At what strain along [100] under uniaxial stress does the volume per atom of BN (Fmm2) reach 8.95 Å³, within 0.01 Å³? Calculations with rev-vdW-DF2 in VASP answer the question. Runs were possible at a fixed set of values, namely -2.4, -1.2, 0, +1.2 and +2.4 %.

We start at +1.2 %. The result is 9.01 Å³. The result is too high. Basic physics says that stretching a crystal usually gives it more volume. This makes -1.2 % the sensible next setting. It returns 8.88 Å³. Drawing a straight line through the last two results points to about +0.1 %. The closest setting we can use is 0 %. It gives 8.95 Å³. This result is close enough to the target of 8.95 Å³. The search is over after three runs.